We look for the biaxial strain in the (10-10) plane that gives AlGa3Sb3As (P3m1) an in-plane stress of 1.560 GPa, within 0.200 GPa, using MACE-MPA-0 calculations in MACE 0.3.16. You may choose from -2, -1, +1 and +2 %, and no other settings are possible.

At -1 %, the first run gives -1.044 GPa. So far the result is too low, and it is known that more stretching needs more tensile stress. The search therefore continues with +2 % and obtains 1.905 GPa. The runs at -1 % and +2 % bracket the target. Between them, at +1 %, the result is 0.981 GPa. Between the neighbouring settings +1 % and +2 %, the results bracket 1.560 GPa, yet both miss the tolerance. Of the two, +2 % comes closest with 1.905 GPa. Interpolating linearly, the target would be reached near +1.6 %.